## Finding the pressure that gives CaO (rock salt) the wanted volume per atom

The question is at which pressure the volume per atom of CaO (rock salt) reaches 13.0 Å³, within 0.1 Å³. We answer it with SCAN+rVV10 calculations in VASP. The set of possible runs is limited to 0, 4, 8 and 12 GPa.

Starting at 0 GPa, the result is 13.8 Å³. The value so far is too high. We know that pressure lowers the volume per atom, so the next setting should lie on the side that corrects this. That points to 4 GPa, which gives 13.3 Å³. Using a straight line through the two latest runs, we'd expect the target at about 6.4 GPa. We run the nearest setting, 8 GPa, and get 12.9 Å³. That is within the tolerance, so the search ends here, after three runs.